A screen of crystals of four elements for a chosen formation energy

Among 14 crystals of four elements, we look for one whose formation energy comes to -2.941 eV/atom, with a tolerance of 0.100 eV/atom. We compute the formation energy candidate by candidate, using LDA in Quantum ESPRESSO.

Each candidate comes with a known mean atomic mass, listed in the table below.

```
candidate     structure  mean atomic mass (u)
Al3Ga2In3As8         Pm                    73
Rb2Zn3TeN2       P6/mmm                    65
CdAu2SiTe4        I-42m                   131
Y6SiPbC2         P4/mmm                    79
Sr2HfRuO6        P4/mcc                    55
Mg2SiGeAs4          I-4                    56
ZrHfCN              R3m                    74
Ga3InSbP3          Pmm2                    67
ZrHfW2O10            P1                    57
Ba4Sn5PbO15      P4/mmm                    64
Ba2HfTiO6          P4mm                    60
AlCd2AgS4         I-42m                    61
CaCdNi4O8         F-43m                    37
Cr2CuAgSe4           Cm                    74
```

Earlier results show a trend for crystals of four elements. When their mean atomic mass is higher, their formation energy is mostly higher as well, so I let this guide the choice. We start with Cr2CuAgSe4, whose formation energy comes out at -0.213 eV/atom. To bring the result down, we look for a crystal with a lower mean atomic mass. Sr2HfRuO6, at 55 u, gives -2.959 eV/atom. This matches -2.941 eV/atom within the tolerance, so the search ends here after two runs.